Tuning the density of NbN (WC type) by strain along [11-20] under uniaxial stress

NbN (WC type): which strain along [11-20] under uniaxial stress gives a density of 8.008 g/cm³, to within 0.009 g/cm³? Calculations with PET-OMat-S in UPET should answer this. Only -3, -2, -1 and 0 % can be run, and nothing else is available.

Began at -1 % and got 8.035 g/cm³. The result is too high, and stretching a crystal usually lowers its density. Moved to 0 % accordingly, which gives 7.989 g/cm³. Result: no setting found. -1 % and 0 % bracket the target of 8.008 g/cm³ but both miss it by more than the tolerance, and no setting lies between them. Best is 0 % (7.989 g/cm³). Linear estimate for the target: about -0.4 %.